### CoSi (P2_13) and shear strain between [001] and [110]: a step-by-step search for a wanted maximum zone-centre phonon frequency without LO shift

The task is to find the shear strain between [001] and [110] at which CoSi (P2_13) has a maximum zone-centre phonon frequency without LO shift of 447.5 cm⁻¹, give or take 0.8 cm⁻¹. We use MACE-MPA-0+D3(BJ) in MACE 0.3.16 and try one setting after another. Only 0, +1.5, +3 and +4.5 % are available as settings for the runs, and any answer must be chosen from among them.

A first run at +1.5 % gives us 445.2 cm⁻¹. This is too low, but from a single run we cannot yet tell which way to go, so we make a second run at 0 %. It gives 441.4 cm⁻¹. A straight line through the last two runs reaches the target at about +2.4 %. The nearest setting available is +3 %, and it gives 449.0 cm⁻¹. The search stops at this point because the target 447.5 cm⁻¹ falls between the results of the neighbouring settings +1.5 % and +3 %, and both lie outside the tolerance. The closer one is +3 %, giving 449.0 cm⁻¹. Interpolating along a straight line between the two results places the target at about +2.4 %.